This search asks at which pressure the minimum direct gap of NbAlO4 (P-4m2) reaches 3.653 eV, within 0.010 eV. G0W0@PBEsol calculations in VASP answer it. All structures use geometries that PBE relaxed beforehand. Runs exist only at the following settings: 0, 5, 10 and 20 GPa.

Starting at 0 GPa, the calculation gives 3.575 eV. The search opens at the extreme setting, and the result falls short of the target. Settings on one side are all that is left, and the next run, at 10 GPa, yields 3.712 eV. Drawing a straight line through the last two results, we expect the target at about 5.7 GPa. The run at 5 GPa, the nearest option, yields 3.651 eV. This value falls within the tolerance of the target, so the search ends here after three runs.

The table below gives each run in the sequence in which it took place.

```
pressure (GPa)	minimum direct gap (eV)
0	3.575
10	3.712
5	3.651
```